For GaInP2 (I-42d), the biaxial strain in the (001) plane is changed until the in-plane stress is 1.2 GPa, within 0.3 GPa. All runs are done with PET-OMAD-S in UPET. Only the values -3, -1.5, +1.5 and +3 % can be sampled in the calculations.

The search begins at −3 %, which gives −3.2 GPa. The last value was too low. It is known that more stretching needs more tensile stress. This points to −1.5 % as the next setting. The run gave −1.5 GPa. The last two runs, joined by a straight line, point to about +0.9 %. At +1.5 %, the nearest available setting, the result is 1.4 GPa. This result lies close enough to the target of 1.2 GPa. The search stops after three runs.